### Biaxial strain in the (100) plane needed for a given volume per atom of NbGaPb2O6 (P4/mmm)

For NbGaPb2O6 (P4/mmm), the biaxial strain in the (100) plane is adjusted until the volume per atom comes to 13.14 Å³, within 0.01 Å³. The volume per atom is calculated with MACE-MPA-0 in MACE 0.3.16. Runs are available only at -0.5, 0, +0.5 and +1 %.

Starting at 0 %, the calculation gives 13.21 Å³. The last result was too high. The next setting was chosen on the side indicated by a known effect. That effect is that stretching a crystal usually gives it more volume. With −0.5 %, the value is 13.13 Å³. The target of 13.14 Å³ is reached within the tolerance. The search ends here after two runs. The runs, interpolated, reach exactly 13.14 Å³ at about −0.438 %.